At which biaxial strain in the (001) plane does the effective electron mass of TaNbAl2N4O2 (P1) reach 3.484 mₑ, within 0.050 mₑ? We answer this with PBE calculations in CP2K. Only the settings -2, -1, 0, +1 and +2 % are available, so the search is limited to these values.

The search opens with a run at 0 %, which gives 2.974 mₑ. That is too low. One run does not show which way to go, so a second run follows at −1 %. It gives 3.211 mₑ. The linear estimate from the last two runs puts the target near −2.2 %. We run at −2 %, the closest setting available, and get 3.503 mₑ. The value lies within the tolerance of the target, so no further runs are needed.